At which pressure does the mean nearest-neighbour distance of C (diamond) reach 1.539 Å, within 0.001 Å? This is determined by calculations with PBEsol in Quantum ESPRESSO 7.5. Calculations can be carried out at 0, 3, 6, 9 and 12 GPa and at no other settings.

The search begins at 12 GPa, which gives 1.526 Å. Result so far: too low. It is known that pressure usually brings the atoms closer together. Accordingly, 9 GPa was run next and gave 1.529 Å. The linear estimate is about -1.0 GPa. Nearest setting: 0 GPa. Result: 1.539 Å. This is within the tolerance, and the search ends.